To find which of 12 crystals that contain phosphorus has a band gap of 6.47 eV within 0.20 eV, candidates are calculated singly with r2SCAN in GPAW. The crystal structures were relaxed beforehand with PBE. The table lists the known mean atomic mass of every candidate.

\begin{tabular}{lrr}
\hline
candidate & structure & mean atomic mass (u) \\
\hline
AlGaInP3 & Cc & 51 \\
Ga4AsP3 & P-43m & 56 \\
AlSbP2 & P-4m2 & 53 \\
MgP2O6 & C2/c & 20 \\
InPS4 & I-4 & 46 \\
TaNbAsP & Pmm2 & 95 \\
Al6SbAs4P & Cm & 51 \\
CdP2O6 & C2/c & 30 \\
Al3As2P & Imm2 & 44 \\
AlIn2As2P & I-4m2 & 73 \\
AlGa5As2P4 & P3m1 & 54 \\
Al4SbAsP2 & P-42m & 46 \\
\hline
\end{tabular}

Earlier results for crystals that contain phosphorus show that those with a higher mean atomic mass mostly have a smaller band gap. This trend guided the choice of candidates.

1. The search starts with CdP2O6, which gives 4.59 eV.
2. Too low, so the search moves to a lower mean atomic mass. MgP2O6, with 20 u, gives 6.33 eV.

This crystal meets the target of 6.47 eV, so the search stops here.